# Steering the minimum direct gap of SiGeO4 (Fmmm) with the pressure

The goal is to find the pressure at which the minimum direct gap of SiGeO4 (Fmmm) comes to 3.568 eV, give or take 0.040 eV. The tool for this is PBE+D3, run in VASP 6.6.1. A separate method, PBE, was used to relax the structures first. Runs were possible at a fixed set of values, namely 0, 3, 6 and 12 GPa.

We start at 3 GPa. The result is 3.833 eV. So far the value is too high. To learn which way to move, we also run at 6 GPa. That gives 4.062 eV. A straight line through the last two runs reaches the target at about −0.5 GPa. The nearest available setting is 0 GPa, which gives 3.547 eV. This meets the target closely enough, and the search ends.